The band gap of Ba2LaSbO6 (R-3) is to be brought to 4.070 eV, within 0.007 eV. The required biaxial strain in the (0001) plane is found by runs with LDA, done in Quantum ESPRESSO. A separate method, PBEsol, was used earlier to relax the structures. Runs are possible only at -1.5, -1, -0.5 and 0 %.

The first run is made at 0 %. It gives 4.029 eV. Too low a value was returned by the first run. That run had been made at an extreme setting. For this reason the remaining candidates all lie on one side, and -1 % is taken next. The result is 4.118 eV. The target is placed at about -0.46 % by a straight line through the last two runs. The run at -0.5 %, the nearest setting, gives 4.074 eV. The target of 4.070 eV is therefore reached within the tolerance. The search stops here.